Among 10 crystals that contain germanium, which one comes to a mean nearest-neighbour distance of 1.90 Å, within 0.02 Å? To find out, rev-vdW-DF2 calculations are run in VASP, one crystal at a time. We already have the mean atomic mass for all candidates, as listed here.

```
candidate   structure  mean atomic mass (u)
Ge3Se4S2        P-3m1                  66.4
GeSnO2         P2_1/m                  55.8
Si4GeSnC4         R3m                  35.2
Zn2GeS3          P3m1                  49.9
GeSe         wurtzite                  75.8
GePb3C2          Imm2                 119.7
GeSn3S8          P2/m                  57.1
Si3Ge3N8         R-3m                  29.6
Ge3TeSeS         P3m1                  76.1
Si4Ge2SnC3       P3m1                  41.2
```

For crystals that contain germanium, earlier results suggest that mean atomic mass and mean nearest-neighbour distance rise together: a higher mean atomic mass usually means a larger mean nearest-neighbour distance. This is how the candidates are chosen.

We start with Ge3Se4S2. Its mean nearest-neighbour distance comes out as 2.54 Å. Since the value lies above the target, we take Si3Ge3N8, whose mean atomic mass is lower at 29.6 u. Its result is 1.89 Å. This crystal is the one that was looked for, so the search stops here.